### Finding the strain along [001] under uniaxial stress that gives BN (zinc blende) a wanted maximum zone-centre phonon frequency without LO shift

This section searches for the strain along [001] under uniaxial stress that brings the maximum zone-centre phonon frequency without LO shift of BN (zinc blende) to 1039.4 cm⁻¹, within 1.0 cm⁻¹. All runs use r2SCAN+D3(BJ) in the unnamed plane-wave code. For this question, the available settings are -1, 0, +1 and +2 %, and we cannot compute any values in between.

At 0 %, our first run yields 1052.3 cm⁻¹. This is too high, and one run does not show which way to move, so we make a second run at +1 %. It gives 1046.5 cm⁻¹.

A linear estimate from the last two points puts the target at about +2.2 %. The closest setting available is +2 %, and it yields 1039.8 cm⁻¹. The result falls within the tolerance, so no further run is needed.